We searched for the biaxial strain in the (001) plane that gave Na2GeO3 (Cmc2_1) a volume per atom of 14.03 Å³, within 0.02 Å³. The calculations used PBEsol in VASP. The answer had to come from runs at 0, +0.75, +1.5 and +2.25 %. Those were the only settings allowed.

First we tried 0 %. That gave 13.91 Å³. Stretching a crystal usually gives it more volume. The value so far was too low, so this fixed the side to search. We ran +1.5 % and obtained 14.16 Å³. We drew a straight line through the last two results. It hit the target near +0.72 %. We ran the closest setting, +0.75 %, and got 14.03 Å³. This lay within the tolerance of the target, so we stopped.